Using PET-MAD-S 1.6 in UPET, we searched for the share of N replaced by O that brings the lattice parameter c of YSc2InN4 (P2/m) to 5.719 Å, with a tolerance of 0.002 Å. Only the settings 0, 6.25, 12.5 and 25 % were available for runs, and no values between them have been computed.

The search opened with a run at 25 %, which gave 5.752 Å.

After the first run, made at an extreme of the range, came out too high, the direction of the search was fixed, and the following run at 6.25 % produced 5.729 Å.

That step was in the right direction but fell short, and going on to 0 % gave 5.720 Å.

The result matches the target of 5.719 Å within the tolerance, and with three runs made the search was finished.